The question here is which share of Cu replaced by Ag gives CuCl (zinc blende) a mean nearest-neighbour distance of 2.428 Å, within 0.010 Å. We calculate the mean nearest-neighbour distance with PBE, using VASP. The calculations are possible at 0, 25, 50, 75 and 100 % and at no other setting.

The search starts at 0 %, where the result is 2.349 Å. I start at one end of the range, and the result falls short. This leaves settings on one side only. With 25 %, the value becomes 2.391 Å. We fit a straight line to the last two runs and find the target at roughly 47 %. Running at 50 %, the nearest available setting, gives 2.422 Å. This meets the target of 2.428 Å within the tolerance, and the search finishes after three runs.